**Picking out one of the films with (10-11) faces by its maximum atomic spin moment**

We're looking among 8 films with (10-11) faces for one with a maximum atomic spin moment of 0.873 μB, to within 0.080 μB. We work through them one by one, using PBE in VASP 6.6.1.

The table below collects the density of states near the Fermi level of the candidates, as found in earlier calculations.

```
candidate       crystal structure                    film  DOS within 0.2 eV of the Fermi level (states/eV per atom)
NiPd(10-11)                  R-3m                   9.3 Å                                                        1.7
Al4Co(10-11)                 R-3m                   9.8 Å                                                        0.6
CrNi2S2(10-11)                  –  8 Å, Cr at the surface                                                        0.6
FeCu4(10-11)                 R-3m                   6.6 Å                                                        0.5
Ni4Pd(10-11)                 R-3m                   6.7 Å                                                        1.7
VNi2S2(10-11)                   –   8 Å, V at the surface                                                        0.8
AlCo(10-11)                  R-3m                   7.0 Å                                                        0.7
Ni2Cu3(10-11)                R-3m                   8.7 Å                                                        0.9
```

Earlier results for films with (10-11) faces show that those with a higher density of states near the Fermi level mostly have a smaller maximum atomic spin moment. We can use that to guide the choice. Starting with CrNi2S2(10-11), the result is 3.170 μB. Too high. Next is NiPd(10-11), whose density of states near the Fermi level is higher at 1.7 states/eV per atom, and it gives 0.837 μB. So the search stops here: this crystal is the one, found after two runs.